This section describes a search over 12 crystals that contain barium. The target is a Debye temperature of 196.0 K, with a tolerance of 20.0 K, and each Debye temperature is computed with LDA in the unnamed plane-wave code, one candidate at a time.

We start from results that are already available. Earlier calculations give the following values of mean nearest-neighbour distance for the candidates.

```
candidate	mean nearest-neighbour distance (Å)
BaSrNb2O6 (Fm-3m)	2.17
BaFeO3 (cubic perovskite)	2.08
BaBiAsO6 (P312)	1.96
BaLaTi2O6 (Fm-3m)	2.11
Ba2Se3S (Pc)	2.62
Ba4SeS7 (P1)	2.46
BaLaFe2O6 (Fm-3m)	2.06
Ba4Se3S5 (P1)	2.52
Ba4I7Cl (Pm)	3.33
BaSrTiSnO6 (Pmm2)	2.09
BaLaZr2O6 (Fm-3m)	2.23
Ba4I5Cl3 (Pm)	3.19
```

In crystals that contain barium, as earlier results show, the Debye temperature mostly decreases as the mean nearest-neighbour distance becomes larger. This served as our guide in the search.

We start with BaLaTi2O6, which gives 602.6 K. Since the value is too high, the next choice is Ba4I5Cl3, with a larger mean nearest-neighbour distance of 3.19 Å. Its result is 159.7 K. Since the value is too low, the next choice is Ba2Se3S, with a smaller mean nearest-neighbour distance of 2.62 Å. Its result is 172.9 K. Too low, so we move to a smaller mean nearest-neighbour distance. The candidate Ba4Se3S5 has 2.52 Å and gives 183.9 K. This is within the tolerance of the target value, so this crystal is the one we wanted and no further candidates need to be checked.